**Adjusting the pressure to obtain a target minimum direct gap for BPO4 (I-4)**

Calculations with PBE0@PBE in GPAW 26.7.0 were used to establish the pressure at which BPO4 (I-4) attained a minimum direct gap of 10.95 eV, with a tolerance of 0.03 eV. Before the properties were calculated, each structure had been relaxed at the PBEsol level. The grid of settings comprised 0, 1.5, 3 and 4.5 GPa only.

Starting at 0 GPa, we obtained 10.41 eV. A value that was too low came from the first run, which used an extreme setting. The remaining settings all lay on one side, so 3 GPa was taken next, with a result of 10.79 eV. The straight line through the previous two runs crossed the target at about 4.3 GPa. At 4.5 GPa, the setting nearest to this, the value was 10.96 eV. The search was thus concluded at 4.5 GPa, with a value of 10.96 eV after three runs.